The aim is the biaxial strain in its plane at which Sb2S3 (single layer) has an ionisation energy of 6.136 eV (tolerance 0.020 eV). Runs were done with HSE06 in VASP 6.6.1. The structures had been relaxed with PBEsol beforehand. The setting can only take the values -1, -0.5, 0, +0.5 and +1 %.

At 0 % the result is 6.053 eV. Too low. With a single point the direction is unknown, so a second run at +0.5 %: 6.131 eV. That is within the tolerance of the target, so the search stops here after two runs.